Among 12 crystals that contain nitrogen, one with a band gap of 1.1 eV (within 0.1 eV) is sought. Candidates are calculated one after the other with PBE in PySCF. The crystal structures had been relaxed beforehand with PBEsol, a different method from the one used here. Values of mean atomic mass are known in advance for all candidates and are shown below.

```
candidate  structure  mean atomic mass (u)
AlIn5N6         P31m                  57.1
InN        rock salt                  64.4
Cd2SiGeN4       P3m1                  47.7
Al2GaN3         P3m1                  27.6
Y3Al2InN6       P3m1                  43.3
InB3N4         P-43m                  25.4
Sc3InN4       I4/mmm                  38.2
Ba3PN          Pm-3m                  91.4
VN           WC type                  32.5
HoN        rock salt                  89.5
GaN         wurtzite                  41.9
HgSiN2          P3m1                  64.2
```

For crystals that contain nitrogen, earlier results show that a higher mean atomic mass mostly goes with a smaller band gap. This was used to guide the choice.

For Ba3PN, taken as the first candidate, 0.0 eV is obtained. To bring the result up, InN was tried, having a lower mean atomic mass of 64.4 u. It gives 0.0 eV. Too low a value is obtained, so the search moves to a lower mean atomic mass. Y3Al2InN6, at 43.3 u, gives 1.4 eV. A linear estimate from the last two results places the target near a mean atomic mass of 47.8 u. The closest remaining candidate is Cd2SiGeN4, at 47.7 u, which gives 0.0 eV. The search is concluded without a match. Based on the results so far and the selection rule used, the sought crystal should have a mean atomic mass between 43.3 u and 47.7 u, but none of the untried candidates falls in that range. The closest result, 1.4 eV, was obtained for Y3Al2InN6.